Which of 12 crystals that contain sulfur has a Young's modulus of 42.21 GPa, within 1.00 GPa? We calculate the Young's modulus with PET-OMat-S+D3(BJ) in UPET, one candidate at a time. Earlier calculations give the formation energy of each candidate, as the following table lists.

| candidate | structure | formation energy (eV/atom) |
|---|---|---|
| ZrSeS | P3m1 | −1.5080 |
| TiSn2Se3S3 | P3m1 | −0.6873 |
| Sn3Se5S | R3 | −0.4059 |
| ScSbTe2S | R3m | −0.6980 |
| Sc2Bi2Te3S3 | Cm | −0.9181 |
| SnSeS | P3m1 | −0.4513 |
| WMo4S10 | Cm | −0.9991 |
| Zr2Sn3Se5S5 | P3m1 | −0.8839 |
| AlGaIn4Se3S3 | Cm | −0.5646 |
| GeSn2Se5S | Cm | −0.3197 |
| Al3Se2S | Cm | −0.7340 |
| Al3Ga5S8 | P3m1 | −0.8019 |

Earlier results for crystals that contain sulfur guide the search. In these crystals, the Young's modulus is mostly lower when the formation energy is higher.

The first candidate, SnSeS, gives 50.23 GPa.

A higher formation energy should bring the value down, so we try GeSn2Se5S (−0.3197 eV/atom) and find 41.73 GPa.

So the search ends here, with the crystal it looks for.